A crystal of the required minimum direct gap among crystals of space group P3m1

Using AM05 in SIESTA, we calculated the minimum direct gap of one candidate at a time, looking among 10 crystals of space group P3m1 for a value of 3.54 eV within 0.10 eV. All crystal structures had been relaxed beforehand with PBEsol. Before any runs were made, the mean atomic mass of every candidate was available, and the table listed it.

```
candidate,mean atomic mass (u)
Al3Sb2P,59
GaAlSb2,85
MgZn3O4,36
Al5BN6,19
CdSiCS,46
GaAlP2,40
Mg3Zn2CdO6,34
GaAlAs2,62
Zn4TeSe2S,72
GaAlN2,31
```

For crystals of space group P3m1, earlier results indicated that a higher mean atomic mass mostly went with a smaller minimum direct gap. We used this to choose among the candidates. A first run was made for GaAlAs2, giving 0.99 eV. The value lay below the target, so the search moved to a lower mean atomic mass. For Al5BN6, with 19 u, the calculation gave 3.59 eV. With the value inside the tolerance around the target of 3.54 eV, this crystal was the answer, found after two runs.